Searching crystals of space group Pm-3m that contain oxygen for a given Young's modulus

Which of the 10 crystals of space group Pm-3m that contain oxygen has a Young's modulus of 371.34 GPa, give or take 7.00 GPa? I checked one candidate at a time with PBE calculations in Quantum ESPRESSO 7.5.

I have listed the mean nearest-neighbour distance for every candidate below, as known from earlier calculations.

```
candidate,mean nearest-neighbour distance (Å)
NbO,2.117
CaMg3O4,2.223
Zn3CdO4,2.236
Li8SeO3,2.149
Sr4SeO3,2.790
Sr3SnO,2.800
Mg3CdO4,2.223
Ca3CO,2.452
Mg3ZnO4,2.138
TiO,2.040
```

Earlier results for crystals of space group Pm-3m that contain oxygen show that those with a larger mean nearest-neighbour distance mostly have a lower Young's modulus, so I used that to guide the choice.

1. Starting with Li8SeO3, I got a Young's modulus of 74.70 GPa.
2. To bring the value up, I chose NbO, with a smaller mean nearest-neighbour distance of 2.117 Å, and it gave 375.01 GPa.

That puts it within the tolerance, so I stopped the search with this crystal.